# Finding the biaxial strain in the (111) plane at which BaZrO3 (cubic perovskite) reaches a set density

I want the biaxial strain in the (111) plane that brings the density of BaZrO3 (cubic perovskite) to 5.884 g/cm³, within 0.010 g/cm³, and I find it through PBE calculations in VASP 6.6.1. The workflow only runs at a fixed set of settings, so I can choose among -1, 0, +1 and +2 % and no other values.

The first run, at 0 %, gives 6.042 g/cm³. So far the result has been too high. Stretching a crystal usually lowers its density, which is why I chose +1 % for the next run. The result was 5.963 g/cm³. Drawing a straight line through the last two points, I expect the target at about +2.0 %. The run at +2 %, the nearest setting, gives 5.885 g/cm³. That is within the tolerance, so the search stops here.